## How to pick, from crystals that contain molybdenum, a crystal with a given elastic constant C44

Suppose we need a crystal with an elastic constant C44 of 58 GPa, within 8 GPa, and we have 13 crystals that contain molybdenum to choose from. The elastic constant C44 is calculated with PET-OMat-S in UPET, one candidate at a time.

The formation energy of each candidate is already known from earlier calculations, and the table below lists it.

```
candidate   structure  formation energy (eV/atom)
NbMoN            P3m1                     -0.4663
Ni2Mo3Si10     I4/mmm                     -0.2145
W3Mo4            R-3m                      0.3888
Al10CuMo          R-3                     -0.0809
Ti2Al12WMo     P4/mmm                     -0.3140
V5MoN6          P-6m2                     -1.1021
Hf2WMo2C5        R-3m                     -0.3280
FeNiPtMo         P4mm                     -0.1107
NbMoN2            P-6                     -0.6972
Al2Mo          P6/mmm                     -0.1464
NbMo5N6         P-3m1                     -0.5588
Ga7Mo           Fm-3m                      0.0966
Mg2MoB6        P6/mmm                     -0.2185
```

We can let earlier results guide the search. Among crystals that contain molybdenum, those with a higher formation energy have mostly shown a lower elastic constant C44.

We begin with NbMo5N6, whose elastic constant C44 comes out as 266 GPa. Since the result is too high, the next candidate should have a higher formation energy. W3Mo4, at 0.3888 eV/atom, gives 16 GPa. Estimate by straight line: formation energy ≈ 0.2296 eV/atom. Next Ga7Mo (0.0966 eV/atom): 2 GPa. The result for Ga7Mo has moved away from the target, against our rule of thumb, which shows that the formation energy is not all that matters. We continue the search from here. To bring the value up toward the target, we pick a crystal with a lower formation energy, namely Al2Mo with -0.1464 eV/atom. It yields 53 GPa. With this result we have found the crystal we were after, and no further calculations are needed. In total, the search for 58 GPa took four runs.